Candidates: 11 crystals that contain vanadium. Wanted: a density of 7.7 g/cm³, tolerance 0.1 g/cm³. The density is computed candidate by candidate with SevenNet-0 in SevenNet. Known mean atomic mass of each candidate:

\begin{tabular}{lrr}
\hline
candidate & structure & mean atomic mass (u) \\
\hline
VW3Si4Ge4 & Imm2 & 84 \\
V3Sn & Pm-3n & 68 \\
LuYV2O8 & I-4 & 41 \\
V6AlSn & Pm-3 & 56 \\
TaVSi2P2 & P4mm & 58 \\
Li2NbVO6 & Fm-3m & 25 \\
TiVO4 & P2\_1/c & 27 \\
VInO4 & P2/c & 38 \\
Ti4V4Mn4Fe3Co & I4mm & 53 \\
V2AlGaO6 & R3 & 29 \\
V2Mo & P6\_3/mmc & 66 \\
\hline
\end{tabular}

For crystals that contain vanadium, earlier results link mean atomic mass and density. A higher mean atomic mass mostly means a higher density. The next candidate is chosen on that basis.

The search starts with TaVSi2P2, which gives 6.8 g/cm³. The value is too low, so the search moves to a higher mean atomic mass. V2Mo has 66 u, and its result is 7.7 g/cm³. This is the crystal that was looked for. The search ends here.